### Screening crystals of four elements for a given effective hole mass

The search looks among 12 crystals of four elements for one with an effective hole mass of 0.28 mₑ, within 0.07 mₑ. Each candidate is calculated in turn with PBE in CP2K 2026.2. Structure relaxation was done earlier, with PBE+D3(BJ). For each candidate, the band gap was calculated earlier. These values appear below.

| candidate | structure | band gap (eV) |
|---|---|---|
| ScSb3Te4Se2 | Pm | 0.416 |
| LiNbSb2O6 | P4mm | 0.559 |
| W3MoSeS7 | P3m1 | 0.695 |
| WMoTe2Se2 | Imm2 | 0.645 |
| TiSb2H2O6 | P-3m1 | 2.258 |
| Nb2BiSbCl16 | C2 | 1.560 |
| Sb2AsPS6 | Cm | 1.167 |
| Mo2TeSeS2 | Pm | 0.558 |
| W3MoTe2Se6 | Pmm2 | 0.761 |
| ZrSb2H2O6 | P-3m1 | 3.101 |
| Y2TeSeO | R3m | 0.374 |
| ZrPbI2O2 | P4mm | 1.034 |

The search was guided by earlier results for crystals of four elements. In these, the effective hole mass is mostly larger where the band gap is larger.

The search starts with Mo2TeSeS2. The result is 1.00 mₑ. The result is too high. The next crystal, Y2TeSeO, has a smaller band gap of 0.374 eV. It yields 0.29 mₑ. This crystal is the one sought. The search needed two runs in total.